The aim is the biaxial strain in the (001) plane that brings the density of states near the Fermi level of Ta5Nb2Ru7 (P4/mmm) to 0.960 states/eV per atom, within 0.020 states/eV per atom. Calculations with PBEsol in VASP 6.6.1 answer this. Calculations are available only at 0, +1.5, +3 and +4.5 %.

Starting at +4.5 %, the result is 1.144 states/eV per atom. The first run, at the limit of the available settings, gave too high a value. Only the settings on one side are left, and +1.5 % is tried next: 0.908 states/eV per atom. Between +1.5 % and +4.5 % the result must pass the target, so we run at +3 % in between, obtaining 1.018 states/eV per atom. Neither +1.5 % nor +3 %, which are neighbours among the available settings, gives a result within tolerance, although the target 0.960 states/eV per atom lies between their results. Of the two, +1.5 % is closer, with 0.908 states/eV per atom. A linear estimate places the target at about +2.2 %.